To find a crystal with an effective hole mass of 0.57 mₑ, within 0.05 mₑ, among 12 crystals of space group I4/mmm, the candidates are calculated successively with PBE in CP2K. The crystal structures had been relaxed beforehand with PBEsol.

The table below lists the band gap of each candidate, taken from earlier calculations.

| candidate | band gap (eV) |
|---|---|
| Sr3Sc2S6 | 1.17 |
| NaLi4F5 | 7.97 |
| Al2GaN3 | 2.57 |
| Cs2GePbI4Br2 | 0.54 |
| CaLi2Ta2O7 | 2.19 |
| K3IBr2 | 4.07 |
| SrLi2Ta2O7 | 2.22 |
| Zr2Pb3O7 | 2.03 |
| Li4AgF5 | 0.52 |
| Y2TeO2 | 1.06 |
| Li3IBr2 | 4.43 |
| Ba4As2O | 0.67 |

Among crystals of space group I4/mmm, a larger band gap has in earlier results mostly gone together with a larger effective hole mass. The search draws on this tendency. For Cs2GePbI4Br2, the first candidate, the calculation yields 0.05 mₑ. To raise the result, the search moves to a larger band gap, selecting SrLi2Ta2O7 (2.22 eV). The value obtained is 1.50 mₑ. The last two results, joined by a straight line, point to a band gap of about 1.14 eV. This is best matched among the remaining candidates by Sr3Sc2S6 (1.17 eV), for which the value is 0.58 mₑ. This identifies the crystal sought, and the search concludes after three runs.